**A search over share of Br replaced by Cl for a given band gap in CdGeBr6 (single layer)**

To see at which share of Br replaced by Cl CdGeBr6 (single layer) attains a band gap of 2.08 eV, within 0.08 eV, we run a sequence of calculations with PBEsol in VASP 6.6.1. The calculations are limited to a fixed set of settings, namely 0, 33.3, 66.7, 83.3 and 100 %, and no values in between are available.

A first run at 33.3 % yields 1.85 eV. We are too low, but one run does not show which direction raises the value. A second run at 83.3 % gives 2.40 eV. A linear estimate from the last two runs puts the target at roughly 54 %. The nearest setting is 66.7 %, which gives 2.23 eV. No setting delivers a result within the tolerance. The target of 2.08 eV is bracketed by the adjacent settings 33.3 % and 66.7 %, but neither one is close enough. We therefore report 66.7 %, with 2.23 eV, as the nearest, and note that a linear estimate puts the target at about 54 %.